At which share of Si replaced by Ge does Si (I4/mmm) reach a volume per atom of 23.92 Å³, within 0.20 Å³? We answer that by running PET-MAD-S 1.6 calculations in UPET. Keep in mind that the choices are 0, 25, 62.5, 87.5 and 100 %. We can't do a run at any other setting.

First try: 0 %, which gives 21.34 Å³. Too low on the first try, and that was at the end of the range, so there is nothing further in that direction. We go to 25 %, which comes out at 21.92 Å³. The last step helped but fell short. Going on to 62.5 %, we get 22.98 Å³. A linear estimate based on the last two runs says about 96 %. The nearest setting we have is 100 %, giving 24.39 Å³. From a straight line through the last two runs, the target should be around 88 %. We run at 87.5 %, the nearest available setting, and get 23.88 Å³. So we're within the tolerance, and that ends the search.